Among 12 crystals that contain silver, we seek a crystal whose elastic constant C33 equals 128 GPa to within 8 GPa. Candidates are calculated one after the other with PBEsol, using the unnamed code. From earlier calculations, the formation energy of the candidates is as follows.

\begin{tabular}{lr}
\hline
candidate & formation energy (eV/atom) \\
\hline
AlAgTe2 (P3m1) & -0.209 \\
Cu2AgPSe4 (I-42m) & -0.119 \\
AgRhRu2 (P3m1) & 0.191 \\
Mg2AlAgSe4 (I-42m) & -0.896 \\
AgPdSn2 (P-3m1) & -0.289 \\
Ca6InAg (P-6m2) & -0.141 \\
CuAg3 (I4/mmm) & 0.076 \\
GaAgSiSe4 (I-4) & -0.418 \\
CoCu2Ag (P-6m2) & 0.220 \\
GaInAg2Se4 (I-4) & -0.390 \\
NbAlAgRu (I-4m2) & -0.006 \\
InAg2Sn (P4/mmm) & 0.030 \\
\hline
\end{tabular}

For crystals that contain silver, previous calculations indicate that the elastic constant C33 is mostly higher where the formation energy is higher. The candidates are selected on this basis.

The search begins with CoCu2Ag. Its elastic constant C33 is 261 GPa. This is too high, so a crystal with a lower formation energy is taken next: AlAgTe2, with a formation energy of −0.209 eV/atom. It gives 125 GPa. With this result the search among the crystals is complete, after two runs.